Locating the biaxial strain in the (100) plane that yields a desired volume per atom for PtW (Pmma)

The aim is a volume per atom of 15.101 Å³ (tolerance 0.030 Å³) for PtW (Pmma), to be reached by varying the biaxial strain in the (100) plane. Calculations use r2SCAN in GPAW. Only the settings -3, -2, -1 and 0 % are admissible for the calculations.

The search begins at 0 %, with a result of 15.328 Å³. −1 % is chosen next because the value is too high and stretching a crystal usually gives it more volume. This run gives 15.109 Å³. The search is complete after two runs, since this value matches the target within the tolerance.